### Which share of Zn replaced by Be gives ZnSe (zinc blende) the Debye temperature we want

This search looks for the share of Zn replaced by Be that gives ZnSe (zinc blende) a Debye temperature of 375.3 K, within 9.0 K. All runs use LDA in VASP 6.6.1. The available settings are 0, 25, 50, 75 and 100 %, and no others can be run.

We start at 25 % and get 309.7 K. The value is too low, but one run does not show the direction. We try 0 % next and get 284.9 K. The last two runs, joined by a straight line, point to about 91 %. So we take 100 %, the closest available setting, which gives 461.3 K.

A straight line through the last two runs reaches the target at about 51 %. The nearest available setting is 50 %, which gives 352.1 K. The target lies between the results at 50 % and 100 %, so we try 75 %, which lies between them. It gives 398.7 K. Between the neighbouring settings 50 % and 75 %, the result passes 375.3 K, but neither run is close enough to count. The best we have is 50 %, with 352.1 K. If the result changed linearly between the two, the target would be reached at about 62 %.